# The mean nearest-neighbour distance of crystals of four elements and the search for a set value

Which of 13 crystals of four elements has a mean nearest-neighbour distance of 2.5203 Å, within 0.0300 Å? We calculate the mean nearest-neighbour distance with PBEsol in the unnamed code, one candidate at a time.

For every candidate, we already know the mean atomic mass:

```
candidate           mean atomic mass (u)
CoNi2W2Si4 (P3m1)                   72.9
SnPb5Se2S4 (P1)                    120.1
Mg2Cd2HgSe5 (C2)                    86.9
Cd3Cu2Sn3O8 (C2)                    59.3
ScGa2InSe6 (Imm2)                   77.3
KLaCrO3 (Imm2)                      46.3
Ba2TiPbO6 (Fm-3m)                   62.6
Hf5TaCN5 (P3m1)                     96.3
AlInAu2O4 (R-3m)                    75.0
Li5HfAs2N (P4/mmm)                  41.9
ZrSiGe4Sn2 (Cm)                     80.9
TaNbAl2O8 (Cm)                      38.0
ZrSiGe2O8 (Cmm2)                    32.7
```

We use a trend from earlier results. In crystals of four elements, the mean nearest-neighbour distance is mostly larger when the mean atomic mass is higher.

1. We start with SnPb5Se2S4. The result is 2.9155 Å.
2. The result is above the target. Next: a crystal with a lower mean atomic mass, namely Mg2Cd2HgSe5 (86.9 u). Result: 2.5902 Å.
3. A straight line through the last two results puts the target at a mean atomic mass of about 79.8 u. Of the remaining candidates, ZrSiGe4Sn2 comes nearest (80.9 u). It gives 2.5136 Å.

So this is the crystal we were looking for.